# Screening of crystals that contain potassium for a given longitudinal speed of sound

Among 14 crystals that contain potassium, one with a longitudinal speed of sound of 4.568 km/s (tolerance 0.090 km/s) is sought. Candidates are calculated one by one using PET-MAD-S 1.6 in UPET.

For each candidate, the volume per atom from earlier calculations is as follows.

```
candidate                  volume per atom (Å³)
KInSn (half-Heusler)                     33.607
KAgI2 (P-3m1)                            35.187
KHBr2 (I4/mcm)                           27.706
KClF2 (R-3m)                             17.290
KTiS2 (P-3m1)                            20.547
K2SnPbH6 (P4/mmm)                        17.274
KSbSe2 (P2/c)                            33.181
K2Be2SbAs (P-6m2)                        25.262
Cs3KCl4 (Pm-3m)                          40.463
KTaSe3 (cubic perovskite)                26.229
K6ZnTe4 (P6_3mc)                         38.800
K2ZnCdP2 (P-6m2)                         26.013
K2Pb2SbP (P3m1)                          34.491
KCaI3 (P4/mbm)                           43.605
```

Earlier results for crystals that contain potassium show that those with a larger volume per atom mostly have a lower longitudinal speed of sound. This guides the choice of candidates.

1. The first candidate is K2ZnCdP2. Its longitudinal speed of sound comes out as 4.659 km/s.
2. Too high. Moving to a larger volume per atom, KTaSe3 (26.229 Å³) is calculated and yields 4.556 km/s.

This crystal meets the target, and no further candidates need to be checked.